Among 16 crystals of space group Pmm2, we look for one whose maximum zone-centre phonon frequency without LO shift comes to 350.43 cm⁻¹, allowing 10.00 cm⁻¹. The maximum zone-centre phonon frequency without LO shift is obtained with PET-OMat-S in UPET, candidate by candidate.

The table that follows lists the mean nearest-neighbour distance of each candidate, taken from earlier calculations.

| candidate | mean nearest-neighbour distance (Å) |
|---|---|
| Ti2TaNbSi8 | 2.52 |
| GaCu6Bi | 2.57 |
| Al5NiCu2 | 2.53 |
| Nb3Cr3Ga2 | 2.48 |
| TaNiSi2 | 2.40 |
| AlCu6Bi | 2.56 |
| MnFe2Ni5Pt4 | 2.57 |
| NbCo2Ni | 2.46 |
| Nb3AlAgMo3 | 2.58 |
| Zr3Zn2Ag3 | 2.90 |
| TaNbN2 | 2.23 |
| InCu6Bi | 2.60 |
| Cu3SbP | 2.40 |
| TaNb3Bi2As2 | 2.72 |
| MnFeNi5Ir | 2.51 |
| NiCuPdSn | 2.69 |

For crystals of space group Pmm2, earlier results link a larger mean nearest-neighbour distance to a lower maximum zone-centre phonon frequency without LO shift in most cases. The choice of the next candidate follows this rule. Calculated first, Nb3AlAgMo3 has a maximum zone-centre phonon frequency without LO shift of 316.36 cm⁻¹. With the last value too low, Al5NiCu2 is taken next, as its mean nearest-neighbour distance (2.53 Å) is smaller. The calculation yields 353.22 cm⁻¹. The crystal sought is therefore this one, found within the tolerance of the target after two runs.